Target mean nearest-neighbour distance of Si4SnC5 (R3m): search over biaxial strain in the (10-10) plane

The biaxial strain in the (10-10) plane at which the mean nearest-neighbour distance of Si4SnC5 (R3m) comes to 1.9431 Å, within 0.0010 Å, is sought. Calculations were performed with GFN1-xTB in tblite. No settings other than -1.2, 0, +1.2 and +2.4 % were considered in the calculations.

The first run, at -1.2 %, gives 1.9206 Å.

The next run used 0 %, which gave 1.9338 Å. This setting was chosen on the side indicated by physics, since stretching a crystal usually moves its atoms apart and the preceding value was too low.

A straight line through the last two runs reaches the target at about +0.8 %. The nearest available setting is +1.2 %, which gives 1.9431 Å.

The target 1.9431 Å is thereby reached within the tolerance, and no further runs were made.